Calculations with PBEsol in Quantum ESPRESSO are used, one candidate at a time, to find which of 17 films that contain strontium reaches an ionisation energy of 3.1 eV, allowing 0.1 eV.

Earlier calculations have already provided the band gap of every candidate, summarised in the table that follows.

```
candidate              crystal structure                     film  band gap (eV)
SrCaS2(110)                            –   8 Å, Ca at the surface           2.23
BaSrZrTiO6(100)                      I-4                   11.4 Å           2.87
SrO(110)                       rock salt                    9.1 Å           1.66
Sr2CN2Cl2(100)                      C2/m                   14.3 Å           3.50
Sr2HfSnO6(100)                      I4/m                    8.5 Å           2.53
SrTe(110)                      rock salt                    7.0 Å           0.96
SrCaPdO3(001)                          –  13 Å, Ca at the surface           0.46
SrCa3O4(010)                        C2/m                    8.6 Å           1.97
SrPbF4(110)                            –   8 Å, Pb at the surface           4.39
SrCaTi2O6(100)                     I-42m                   10.8 Å           2.64
Sr2BrCl3(010)                          –  13 Å, Br at the surface           4.50
Rb3Sr3C3S2O7F3(11-20)                  –    8 Å, S at the surface           3.13
SrO2(100)                              –   10 Å, O at the surface           2.49
SrAl2Si2(11-20)                    P-3m1                    4.2 Å           0.67
SrCdF4(11-20)                       R-3m                    5.9 Å           3.86
SrLaGaO4(100)                       I4mm                    3.8 Å           2.84
BaSrF4(110)                            –   8 Å, Ba at the surface           5.43
```

The choice is guided by earlier results for films that contain strontium, in which the band gap and the ionisation energy mostly rise together.

The first candidate is BaSrF4(110), with a calculated ionisation energy of 6.2 eV. To bring the result down, a crystal with a smaller band gap is needed, and SrCa3O4(010), with a band gap of 1.97 eV, gives 3.4 eV. The last two results, taken on a straight line, point to a band gap of about 1.60 eV, so SrO(110) is chosen, whose band gap of 1.66 eV is closest among those left. It gives 3.1 eV. The value is close enough to the target of 3.1 eV, so the search ends with this crystal.